### Tuning the biaxial strain in the (0001) plane to reach a chosen mean nearest-neighbour distance for SrPtTeO6 (P312)

For SrPtTeO6 (P312), the question was which biaxial strain in the (0001) plane would bring the mean nearest-neighbour distance to 2.0082 Å, within 0.0010 Å. Runs with PBEsol in the unnamed code were made to settle it. Calculations were limited to the settings -4.5, -3, -1.5 and 0 %.

A first run was made at -1.5 %. It gave 2.0168 Å.

At this stage the value was too high. It is known that stretching a crystal usually moves its atoms apart. The search therefore continued with -3 %, and the result was 2.0080 Å. The value was within the tolerance of the target, which ended the search.